### Screening crystals of space group P4/mmm that contain nitrogen for a given maximum zone-centre phonon frequency without LO shift

Aim: among 10 crystals of space group P4/mmm that contain nitrogen, find one with a maximum zone-centre phonon frequency without LO shift of 749.76 cm⁻¹ (tolerance 6.00 cm⁻¹). Each candidate is calculated in turn with PET-OMat-S+D3(BJ), using UPET. From previous calculations, the mean nearest-neighbour distance of each candidate is as follows.

```
candidate  mean nearest-neighbour distance (Å)
ScInN2                                  2.2846
Sc2AlInN4                               2.1024
YSc5N6                                  2.2192
Sc5AlN6                                 2.1483
ScAl2InN4                               2.1400
YAl2InN4                                2.1721
Sc2AlGaN4                               2.1309
Sc5InN6                                 2.2262
Sc5GaN6                                 2.1895
YSc2AlN4                                2.0916
```

Within crystals of space group P4/mmm that contain nitrogen, earlier results suggest that a larger mean nearest-neighbour distance mostly means a lower maximum zone-centre phonon frequency without LO shift. Candidates picked with that in mind. The first crystal calculated is Sc2AlGaN4, giving 735.89 cm⁻¹. Since the last result is too low, tried Sc2AlInN4 (a smaller mean nearest-neighbour distance, 2.1024 Å) and got 753.73 cm⁻¹. This crystal meets the target of 749.76 cm⁻¹. Search ended after two runs.